Among 11 crystals of space group P-3m1, the task is to find a crystal whose degree of spin polarisation near the Fermi level is 33.3 % to within 3.0 %. The degree of spin polarisation near the Fermi level is calculated with r2SCAN, in the unnamed plane-wave code, candidate by candidate. The table sets out the volume per atom of every candidate, as known from earlier calculations.

```
candidate  volume per atom (Å³)
HfCdCu2O4                14.042
AlCo2                    11.451
LiVS2                    15.941
CdCu2SnO4                14.407
Na2MnN2                  13.939
MnCu2N2                   9.636
MnAg2N2                  11.880
CrAg2O2                  13.023
ZrCrN2                   10.790
KErH2                    19.998
VCuS2                    15.221
```

Earlier results for crystals of space group P-3m1 show that those with a larger volume per atom mostly have a higher degree of spin polarisation near the Fermi level, which guides the choice. The first candidate is MnAg2N2, with a degree of spin polarisation near the Fermi level of 38.9 %. That is too high. The next candidate has a smaller volume per atom: AlCo2 (11.451 Å³), which gives 33.9 %. This crystal is the one sought, and the search ends.